The task is to find, among 16 crystals of space group P1 that contain oxygen, a crystal with a band gap of 5.638 eV, within 0.100 eV. Each candidate is calculated in turn with PBE in Quantum ESPRESSO. The table below lists the mean nearest-neighbour distance for every candidate, taken from earlier calculations.

```
candidate,mean nearest-neighbour distance (Å)
ZrHfTi2O8,1.9225
LaYTa2O8,2.0480
KLi2AuO2,2.0485
Zr2N2O,2.0894
Na4MgZnSi2O8,1.8569
ZrHf2TiO8,1.9954
SiGeSn2O8,1.7941
Si3GeN4O2,1.6922
KIO3,2.0441
TaNb2VO10,1.8155
Ti3GeAs4O2,2.0951
HfSi2GeN4O2,1.7431
SiO2,1.6279
Na2BiSbO4,2.1364
HfTiSi2O8,1.7152
NbVZnCdO7,1.8326
```

We let earlier results for crystals of space group P1 that contain oxygen guide the choice. In those, the ones with a larger mean nearest-neighbour distance mostly have a smaller band gap.

For LaYTa2O8, the first candidate, we obtain 3.003 eV. Since the result is below the target, we pick a crystal with a smaller mean nearest-neighbour distance, namely HfTiSi2O8 (1.7152 Å). It gives 4.243 eV. Too low. We move to SiO2, whose mean nearest-neighbour distance is smaller at 1.6279 Å, and get 5.659 eV. This crystal is the one we were looking for, and the search stops here.